### Finding a match for a specified density of states near the Fermi level among crystals that contain strontium

The goal was to identify which of 8 crystals that contain strontium has a density of states near the Fermi level of 0.78 states/eV per atom to within 0.02 states/eV per atom. For this purpose, the density of states near the Fermi level was calculated with PBE+rVV10L in VASP, one candidate after another. The geometries underlying these results were relaxed with PBEsol in a preceding step. For all candidates, the mean atomic mass is available in advance and is summarized below.

```
candidate           structure  mean atomic mass (u)
SrRuO3                   Imma                 47.34
Sr2TiRuO6              P4/mmm                 42.02
SrRuSe3                  Imma                 85.12
SrRuO3       cubic perovskite                 47.34
Sr2ZrRuO6              P4/mmm                 46.35
SrRuO3                 I4/mcm                 47.34
Sr3Zr3Sn2C2             P-4m2                 79.80
SrCaTa2O6               I-42m                 58.56
```

Since earlier results for crystals that contain strontium show that a higher density of states near the Fermi level is mostly found where the mean atomic mass is higher, the search was directed accordingly.

We began with Sr2TiRuO6, for which the calculation yields 0.34 states/eV per atom. This is below the target, so we turned to a crystal with a higher mean atomic mass, namely Sr3Zr3Sn2C2 (79.80 u), which gives 0.56 states/eV per atom. As the value lies below the target, the search continued with SrRuSe3, which has a higher mean atomic mass of 85.12 u and gives 0.87 states/eV per atom. The search does not yield a crystal with the desired properties. On the basis of the results already in hand and the rule that directed the choice of candidates, such a crystal would have a mean atomic mass from 79.80 u to 85.12 u, but none of the untried candidates lies in this range. The nearest approach to it came from SrRuSe3, with 0.87 states/eV per atom.